## A search of crystals that contain cobalt for a prescribed formation energy

One of 14 crystals that contain cobalt is to be identified whose formation energy comes to −0.660 eV/atom, within 0.030 eV/atom. The candidates are calculated in turn with PBEsol in VASP 6.6.1.

Known values of the mean atomic mass for the candidates are as follows.

```
candidate,mean atomic mass (u)
CoNiCu3Pt (P3m1),83.9
CdCo2SiO6 (P-3m1),35.4
Ti2TaNbCo8 (R3m),70.1
ZrCo3Ni3Si6 (Cmm2),47.1
Co2NiSn (F-43m),73.8
Co3NiSiSn (P3m1),63.7
In2Co3Cu3Ag3Pd (P3m1),85.6
MnCoPd2 (Pmmm),81.7
SrMnCoAs2 (I-4m2),70.3
CoRu (P4/nmm),80.0
MnCo2 (Fmmm),57.6
Co5Si3Ge2 (P2/m),52.4
Co3SiSn3 (Cm),80.1
Co4N (Pm-3m),49.9
```

Earlier results for crystals that contain cobalt show that those with a higher mean atomic mass mostly have a higher formation energy. This guides the choice of the next candidate.

Starting with Co3NiSiSn, one obtains −0.181 eV/atom. The value lies above the target. Choosing a lower mean atomic mass, the next candidate is ZrCo3Ni3Si6 at 47.1 u, giving −0.671 eV/atom. The result for ZrCo3Ni3Si6, −0.671 eV/atom, meets the target of −0.660 eV/atom. The search ends after two runs.